**Search over strain along [0001] under uniaxial stress for a target band gap of InAlN2 (R-3m)**

For InAlN2 (R-3m), the strain along [0001] under uniaxial stress was sought at which the band gap equalled 2.05 eV to within 0.01 eV. The band gap was calculated with PBEsol using Elk. These calculations were performed on structures relaxed in advance with LDA. Runs were possible only at the following settings: 0, +0.75, +1.5 and +2.25 %.

The initial setting was 0 %, for which 2.11 eV was obtained. Because the opening run sat at an extreme of the range and its result exceeded the target, the search continued from the one side left open. Setting +0.75 % was tried next and yielded 2.05 eV. This met the target of 2.05 eV within the tolerance, and no further runs were made.